### Thickness of a film with (100) faces required for a target minimum direct gap in SiGeN2O (P2_1)

The question addressed is at which thickness of a film with (100) faces the minimum direct gap of SiGeN2O (P2_1) comes to 2.936 eV, within 0.020 eV. It is answered with PBE+D3(BJ) calculations in VASP 6.6.1. Structural relaxation had been carried out separately, with PBEsol, prior to these calculations. Calculations can be carried out at 4.8, 9.6, 14.4 and 19.2 Å and at no other settings.

The first run, at 4.8 Å, gives 2.776 eV. The first run was made at one end of the available settings, and its value was too low. Only settings on one side remain, so 9.6 Å was run next. It gave 2.949 eV. The target of 2.936 eV is thereby met within the tolerance. No further runs are needed.